### Adjusting share of As replaced by Sb to reach a target Young's modulus in AlAs (zinc blende)

For AlAs (zinc blende), the share of As replaced by Sb is sought at which the Young's modulus equals 82.86 GPa to within 1.00 GPa. The Young's modulus is calculated with PET-OMAD-S using UPET 0.3.1. Only the settings 0, 25, 50, 75 and 100 % were available for the calculations.

At 0 %, the result was 92.64 GPa. Because the first run was made at the extreme setting and its result was too high, the search can proceed in one direction only. The run at 25 % followed and gave 86.46 GPa. According to a linear estimate based on the last two runs, the target lies at about 40 %. The nearest possible setting is 50 %, and it gave 82.56 GPa. This result falls within the accepted tolerance around the target of 82.86 GPa. No further setting was tested.

The table below records each of these runs in the sequence in which it was performed.

```
share replaced (%)  Young's modulus (GPa)
0                                   92.64
25                                  86.46
50                                  82.56
```